Searching films that contain nitrogen for a target electron affinity

Using SIESTA with optB88-vdW, we calculate the electron affinity of 11 films that contain nitrogen one at a time, until one reaches 3.24 eV within 0.10 eV. Before these calculations, the crystal structures were relaxed with PBEsol. Below, each candidate is listed with its band gap from earlier calculations.

| candidate | crystal structure | film | band gap (eV) |
|---|---|---|---|
| InN(110) | zinc blende | 7.1 Å | 0.7 |
| Si2GeN4(010) | P2_1/m | 4.4 Å | 0.6 |
| AlBN2(010) | Cm | 5.3 Å | 2.0 |
| ScAl3N4(010) | Cm | 8.0 Å | 2.6 |
| Mg2SiSnN4(100) | I-4 | 4.7 Å | 0.9 |
| AlGa3In2N6(10-10) | P31m | 9.9 Å | 1.3 |
| ScAl2B3N6(11-20) | – | 9 Å, Sc at the surface | 2.4 |
| AlIn2Sb2N(11-20) | P3m1 | 8.3 Å | 0.2 |
| Al2B3SbN6(11-20) | – | 9 Å, Sb at the surface | 3.1 |
| Ta3N5(001) | Cmcm | 10.2 Å | 1.1 |
| Hf2N2O(100) | C2/m | 4.4 Å | 1.5 |

Among films that contain nitrogen, a larger band gap has mostly gone with a smaller electron affinity in earlier results, and the search uses this as a guide.

First up is Ta3N5(001): 3.68 eV.

Too high. Moving to a larger band gap, we try AlGa3In2N6(10-10) (1.3 eV) and get 4.26 eV.

Against expectation, AlGa3In2N6(10-10) took the value away from the target. Clearly more than band gap matters here, and the search goes on. With the result too high, we turn to AlBN2(010), which has a larger band gap (2.0 eV). Result: 3.21 eV.

With this result, the crystal that was looked for is found after three runs.